At which biaxial strain in the (0001) plane does the minimum direct gap of Zr2Hf2SnS10 (P-3m1) come to 1.494 eV, within 0.006 eV? PBE+D3(BJ) calculations in VASP were used to find out. Only the settings -0.75, 0, +0.75 and +1.5 % were available for runs.

The starting point was 0 %. The result was 1.478 eV. The result fell short of the target, and a single run did not show which way to go. A second run at +0.75 % gave 1.420 eV. The result moved away from the target. The search switched to the other side, at -0.75 %, which gave 1.493 eV. That value lay within the tolerance, and the search was closed.

All runs from the steps above were collected in the table below, earliest first.

```
strain (%)  minimum direct gap (eV)
0                             1.478
0.75                          1.420
-0.75                         1.493
```